## Finding the right band gap among crystals that contain aluminium

The aim here is to find, among 13 crystals that contain aluminium, one with a band gap of 0.9 eV to within 0.1 eV. Each candidate is calculated in turn using TPSS in VASP. We used crystal structures relaxed earlier with PBE.

We already know the mean atomic mass of each candidate, collected in the table below.

```
candidate	structure	mean atomic mass (u)
AlAu2PbO4	P-3m1	86.5
AlN	wurtzite	20.5
Sr2AlCdBi4	I-4m2	143.8
ScAlGa2O6	Cm	30.7
Ti3Al2W3C4	P3m1	66.4
GaAlN2	P3m1	31.2
Y2Sc4AlN7	C2/m	34.5
AlIn4Sb4As	R3m	104.8
Sc4AlInN6	Pmmm	33.8
La2AlBiO6	P-6m2	61.0
TaAl2Cu	I4/mmm	74.6
AlGa2As3	Imm2	65.2
Al3InP4	R3m	40.0
```

Looking at earlier results for crystals that contain aluminium, a higher mean atomic mass usually comes with a smaller band gap. The search makes use of this.

1. The search opens with GaAlN2, and its band gap is 2.6 eV.
2. With the result above the target, we try TaAl2Cu, whose mean atomic mass of 74.6 u is higher. Its result is 0.0 eV.
3. A linear estimate through the two most recent results gives a mean atomic mass of about 59.6 u. Of the candidates still available, La2AlBiO6 lies nearest at 61.0 u, and its result is 2.4 eV.
4. A linear estimate from the last two results points to a mean atomic mass near 69.5 u. The nearest remaining candidate is Ti3Al2W3C4, at 66.4 u, which yields 0.0 eV.
5. Since the result is below the target, the next candidate should have a lower mean atomic mass. We pick AlGa2As3 (65.2 u), which gives 0.8 eV.

This crystal fits the target of 0.9 eV, which ends the search.